Calculations with r2SCAN, performed in the unnamed plane-wave code, are used to locate the biaxial strain in the (001) plane at which AlGa5P6 (C222) has a strain normal to the plane of 1.993 %, within 0.200 %. Calculations are available only at the following settings: -2.4, -1.2, +1.2 and +2.4 %.

The search begins at +2.4 %, where the result is -2.130 %.

It is well established that a crystal that is stretched in a plane usually gets thinner across it. As the current result was too low, the setting -1.2 % was the sensible next choice, and it returned 1.040 %.

The two latest results, joined by a straight line, suggest about -2.3 %. At -2.4 %, the closest available value, the calculation gives 2.067 %.

The value is acceptably close to 1.993 %, and no further runs are required.